Finding the strain along [1-100] under uniaxial stress at which KScO2 (R-3m) reaches a set volume per atom

Aim of these runs: find the strain along [1-100] under uniaxial stress at which the volume per atom of KScO2 (R-3m) comes to 12.75 Å³ within 0.02 Å³. Method: LDA, program: SIESTA. Runs are possible at -3, -1.5, 0, +1.5 and +3 % only, so I have to work with those points.

Starting point: +1.5 %, giving 13.07 Å³.
The value so far is too high. Since stretching a crystal usually gives it more volume, I moved to -1.5 %, which gives 12.85 Å³.
A straight line through the last two runs reaches the target at about -2.9 %. The nearest available setting is -3 %, which gives 12.74 Å³.
That is within the tolerance, so I stop here after three runs.

I list the runs above again in the table, in the order in which they were made.

```
strain (%)	volume per atom (Å³)
1.5	13.07
-1.5	12.85
-3	12.74
```